Searching films with (100) faces that contain oxygen for a chosen work function

Which of 12 films with (100) faces that contain oxygen had a work function of 7.5 eV, within 0.1 eV? The work function was calculated for one candidate at a time with PBEsol in VASP.

The table below shows the mean nearest-neighbour distance for every candidate, taken from earlier calculations.

```
candidate         crystal structure                     film  mean nearest-neighbour distance (Å)
NbMnO4(100)                   I-4m2                    5.8 Å                                1.855
CuSnO2(100)                  P4/nmm                    7.6 Å                                2.014
La2CuO4(100)                 I4/mmm                    4.0 Å                                2.097
Sn4SO7(100)                       –   11 Å, S at the surface                                2.100
Ru3W3Se2O10(100)                  –  10 Å, Se at the surface                                1.989
Ru5Se2O8(100)                     –  11 Å, Se at the surface                                1.984
Mo2SO3(100)                       –    9 Å, S at the surface                                2.000
IrO2(100)                         –   11 Å, O at the surface                                1.955
Mg3Zn2O5(100)                  C2/m                    4.3 Å                                1.886
TaCrO4(100)                    Cmmm                    9.7 Å                                1.910
CoCuO4(100)                    Cmmm                   12.1 Å                                1.816
RuWO4(100)                     Cmmm                   10.1 Å                                1.922
```

The choice of candidates drew on a pattern seen earlier in films with (100) faces that contain oxygen: where the mean nearest-neighbour distance was larger, the work function was mostly smaller.

The calculation for La2CuO4(100), the first candidate, gave 4.5 eV. Since the value was below the target, CoCuO4(100) was tried next, with a smaller mean nearest-neighbour distance of 1.816 Å. The result was 7.5 eV. With that result, the search had found its crystal after two runs.